Using PBE+D3(BJ) in GPAW 26.7.0, candidates from 11 crystals of space group R3m are calculated in turn to find a volume per atom of 21.92 Å³, within 0.40 Å³. For guidance, the known mean atomic mass of all candidates:

```
candidate,mean atomic mass (u)
Mg2PBr,39.9
NbTeSe,99.8
MgCdTe2,98.0
InSbTe2Se,114.2
HfSeS,96.5
InSbTeSe2,104.4
Hg2TeSe,151.9
HgCdSe2,117.7
ZrCl2,54.0
K2Na3CuSb2,56.8
Al7GaTe4Se4,67.8
```

The choice follows earlier results for crystals of space group R3m: those with a higher mean atomic mass mostly have a larger volume per atom as well.

The first candidate is HgCdSe2. Its volume per atom comes out as 28.99 Å³. Since the value is too high, ZrCl2 is tried next for its lower mean atomic mass of 54.0 u. It gives 20.90 Å³. Linear estimate from the last two results: a mean atomic mass of about 62.0 u. Next is K2Na3CuSb2 (56.8 u), the closest left, with 28.33 Å³. Nothing found after three runs. Going by the results and the search rule, the mean atomic mass sought lies between 54.0 u and 56.8 u. No remaining candidate sits in that interval. The nearest result was that of ZrCl2, 20.90 Å³.